**Finding the biaxial strain in the (001) plane that gives ZnHgPb6Se8 (P2/m) a chosen volume per atom**

For ZnHgPb6Se8 (P2/m), the volume per atom should reach 31.15 Å³, within 0.10 Å³. The biaxial strain in the (001) plane needed is found with MACE-MPA-0 in MACE 0.3.16. Calculations are available only at -2.4, -1.2, 0, +1.2 and +2.4 %.

Starting at 0 %, the value is 30.18 Å³. The value so far is too low. Since stretching a crystal usually gives it more volume, the next setting is +1.2 %, which gives 30.64 Å³. A straight line through the last two runs reaches the target at about +2.5 %. The nearest available setting, +2.4 %, gives 31.09 Å³. This meets the target of 31.15 Å³ within the tolerance after three runs.

Below, each run appears in the order in which it was made.

| strain (%) | volume per atom (Å³) |
|---|---|
| 0 | 30.18 |
| 1.2 | 30.64 |
| 2.4 | 31.09 |